To locate the biaxial strain in the (0001) plane that brings the mean nearest-neighbour distance of Ga2TeSe (P3m1) to 2.5050 Å (tolerance 0.0010 Å), we carried out a series of PBE+D3(BJ) calculations with GPAW 26.7.0. Calculations are available only at the following settings: -2.4, -1.2, 0, +1.2 and +2.4 %.

We began at +2.4 %, which yields 2.5330 Å.

Because stretching a crystal usually moves its atoms apart, a value that is too high indicates on which side the target lies. The next run was therefore made at 0 % and yielded 2.5168 Å.

The straight line through the last two points meets the target at roughly -1.7 %. We therefore ran -1.2 %, the nearest available setting, and obtained 2.5093 Å.

From a linear estimate based on the last two runs, the target should be reached near -1.9 %. The run at -2.4 %, the nearest available setting, gives 2.5019 Å.

Between the neighbouring settings -2.4 % and -1.2 %, the computed values enclose the target of 2.5050 Å, yet both lie outside the tolerance. The best available result is therefore that of -2.4 %, 2.5019 Å. On linear interpolation, the target would be reached at approximately -1.9 %.